At what biaxial strain in the (111) plane is the mean nearest-neighbour distance of AlN (zinc blende) 1.880 Å, to within 0.001 Å? We find out with r2SCAN calculations in the unnamed plane-wave code. Runs are possible only at -2, -1, 0, +1 and +2 %.

The first try uses -2 % and yields 1.867 Å. The value so far is too low. Since stretching a crystal usually moves its atoms apart, the next run uses -1 %. It gives 1.879 Å. This meets the target of 1.880 Å within the tolerance, and the search stops.